Crystals of four elements screened by band gap

Among 15 crystals of four elements, a crystal with a band gap of 4.710 eV, within 0.200 eV, was sought. Candidates were calculated one after another with r2SCAN+D3(BJ) in the unnamed code. Earlier calculations had already given the mean nearest-neighbour distance of every candidate. These values were as follows.

| candidate | mean nearest-neighbour distance (Å) |
|---|---|
| Al2GaAg3O6 (C2/m) | 1.9660 |
| HfSn2SeS5 (P3m1) | 2.5772 |
| MgSi2GeO7 (C2) | 1.6751 |
| AlGa2In3P6 (P31m) | 2.4036 |
| SiGe2SnO8 (P-1) | 1.8353 |
| Hf2TiMoN2 (Amm2) | 2.0879 |
| ZrHfSi2O8 (Pm) | 1.7296 |
| Rb4CdAsP (R3m) | 3.0187 |
| Zn6Sb3BrCl2 (P31m) | 2.5709 |
| AlGaInAs3 (Imm2) | 2.4812 |
| ScInCdO4 (R3m) | 2.1047 |
| NbAlRhRu (P4mm) | 2.6037 |
| H4CN2O (Pnma) | 1.0741 |
| AgBiP2Se6 (R-3) | 2.3250 |
| Na2TaNbO6 (R3) | 1.9868 |

Since earlier results for crystals of four elements had mostly paired a larger mean nearest-neighbour distance with a smaller band gap, this relation was used to pick the next candidate. First, ScInCdO4 was calculated, giving 1.757 eV. This was too low, so a crystal with a smaller mean nearest-neighbour distance came next: MgSi2GeO7, with 1.6751 Å. It gave 5.056 eV. From the last two results, a straight line gave a mean nearest-neighbour distance of roughly 1.7202 Å for the target. ZrHfSi2O8, with 1.7296 Å, was nearest among those left and gave 4.816 eV. This crystal met the tolerance, and the search stopped after three runs.